For Li2La2Ti3O10 (I4/mmm), which pressure brings the mean nearest-neighbour distance to 1.940 Å, give or take 0.002 Å? We find out by running PBEsol in VASP. In this set of calculations, runs are possible at 0, 4, 8 and 12 GPa and nowhere in between.

We start at 0 GPa and get 1.976 Å. We are too high at the moment. Recall that pressure usually brings the atoms closer together. Following that, we try 4 GPa next, which gives 1.961 Å.

A linear estimate from the last two points puts the target near 9.6 GPa, so we run at 8 GPa, the closest setting, and get 1.949 Å. A straight line through the last two runs reaches the target at about 11.0 GPa. The nearest available setting is 12 GPa, and it gives 1.939 Å. This is within the tolerance, and no further runs are needed.